### Volume per atom of AlInSbAs (R3m) as a function of biaxial strain in the (0001) plane

The aim was to find the biaxial strain in the (0001) plane that brings the volume per atom of AlInSbAs (R3m) to 28.322 Å³, within 0.080 Å³. I calculated it with PBE in VASP. My runs can be set up at -3.6, -2.4, -1.2 and 0 % and nowhere else.

At 0 %, the first run gives 29.846 Å³. The current value is too high. From physics, stretching a crystal usually gives it more volume. The next setting is therefore -2.4 %, and there the value is 28.819 Å³.

Drawing a straight line through the last two points puts the target at about -3.6 %. At -3.6 %, the closest available setting, the result is 28.309 Å³. That result lies close enough to the target of 28.322 Å³, and the search stops after three runs.